Runs with LDA in VASP determine at which pressure the change in volume per atom of TaNbAsP (Imm2) equals -1.32 %, within 0.20 %. We can run calculations only at 2.5, 5, 7.5 and 10 GPa.

A first run at 7.5 GPa returns -3.40 %. Too low, and with only one run the right direction is unclear, so we probe 5 GPa, which returns -2.34 %. A straight line through the last two runs reaches the target at about 2.6 GPa. The nearest available setting is 2.5 GPa, which gives -1.20 %. With the result inside the tolerance around the target of -1.32 %, the search finishes after three runs.